This search looks for the strain along [001] under uniaxial stress that gives AlCoNiPt (Pmmm) a uniaxial stress of -0.5 GPa, with a tolerance of 0.1 GPa. All runs use EAM in LAMMPS 22 Jul 2025. Runs are available only at -2, -1, +1 and +2 %.

Starting at +2 % gives a value of 1.3 GPa.

So far the value was too high. The next setting, -1 %, lies on the side indicated by the fact that more stretching needs more tensile stress. Its result was -0.5 GPa.

This is within the tolerance. The search ends after two runs.